Looking for the biaxial strain in the (11-20) plane that puts the band gap of GeSiC2 (P3m1) at 2.78 eV to within 0.02 eV, using GFN1-xTB calculations in tblite. The available settings are limited to 0, +1.2, +2.4 and +3.6 %, and the answer must be sought among these.

We started at 0 % and got 2.86 eV. Since the first run already used an extreme setting and its value was too high, the search can only move one way. +2.4 % is next and gives 2.64 eV.

Going by a linear estimate, about +0.9 %. The nearest setting is +1.2 %, giving 2.77 eV. That is within the tolerance, so the search stops here after three runs.